We sought, among 11 films that contain gallium, a crystal with an ionisation energy of 7.251 eV, within 0.050 eV. The ionisation energy was calculated for one candidate at a time with PBEsol in GPAW.

Each candidate's band gap is already known from earlier calculations, and the values are tabulated as follows.

```
candidate          crystal structure    film  band gap (eV)
GaInAsP(11-20)                  P3m1   6.1 Å          0.784
AlGaInSb3(100)                  Imm2   8.9 Å          0.624
AlGa2SbAs2(100)                 Imm2   4.1 Å          1.029
AlGa2InS6(010)                    Cm   5.5 Å          1.612
AlGaSbAs(11-20)                  R3m   8.4 Å          0.794
AlGaAg2As2I2(100)                 C2   6.1 Å          1.148
GaInTe5(100)                     I-4  15.9 Å          0.905
GaInTl2Se4(110)                 P2/m  13.6 Å          1.092
Ga2O3(100)                      C2/m   6.0 Å          2.192
Al3Ga2Sb5(11-20)                 R3m   8.7 Å          0.598
LiGaS2(11-20)                   P3m1  15.2 Å          1.348
```

Earlier results for films that contain gallium show that those with a larger band gap mostly have a higher ionisation energy, and this trend was used to guide the choice of candidates. The calculation for LiGaS2(11-20), the first candidate, gives 5.778 eV. The value lies below the target. The next candidate, Ga2O3(100), has a larger band gap of 2.192 eV and yields 7.249 eV. This is the crystal sought, identified after two runs.